The goal is to find the thickness of a film with (110) faces that gives TiO2 (I4_1/amd) an electron affinity of 4.13 eV, within 0.02 eV. Calculations with PBEsol in the unnamed code are used for this. We were limited to runs at 4, 6.7, 9.3 and 12 Å.

At 9.3 Å, the first run gives 4.46 eV.

The first result is too high. It is not yet clear which way to go. To find out, a run at 6.7 Å follows. It gives 4.30 eV.

The value moved toward the target, but it did not reach it. So I went further, to 4 Å. The result is 4.12 eV.

This result is within the tolerance of the target. The search ends here.